Calculations with MACE-MPA-0 in MACE, one candidate at a time, are used to find which of 8 crystals that contain aluminium has a maximum zone-centre phonon frequency without LO shift of 428.0 cm⁻¹, within 20.0 cm⁻¹.

Before the search, we gather the volume per atom of each candidate from earlier calculations into a table.

| candidate | structure | volume per atom (Å³) |
|---|---|---|
| Al2CdBi2 | Cmmm | 27.56 |
| TaAlWC | R3m | 14.25 |
| Ti2AlPt | P4/mmm | 16.02 |
| Y2Sc2AlInSb6 | P2/m | 27.52 |
| Ti6AlGaC2 | P4/mmm | 14.22 |
| LuAl3O6 | R3 | 9.75 |
| LuScAlGaO6 | Cm | 11.41 |
| YAlIn2N4 | Pmm2 | 12.51 |

For crystals that contain aluminium, earlier results suggest that the maximum zone-centre phonon frequency without LO shift tends to be lower when the volume per atom is larger. We let this guide the search.

For the first candidate, Ti2AlPt, we obtain a maximum zone-centre phonon frequency without LO shift of 291.2 cm⁻¹.

The value falls short, which points to a crystal with a smaller volume per atom. For LuScAlGaO6 (volume per atom 11.41 Å³) the calculation yields 724.3 cm⁻¹.

From a straight line through the last two results we estimate a volume per atom of 14.56 Å³. The nearest candidate left is TaAlWC, with 14.25 Å³, giving 513.1 cm⁻¹.

After three runs, the search ends without finding the crystal. The rule we followed and the values already computed point to a volume per atom somewhere between 14.25 Å³ and 16.02 Å³. None of the remaining candidates lies in that window. Of all the results, that of TaAlWC came closest, at 513.1 cm⁻¹.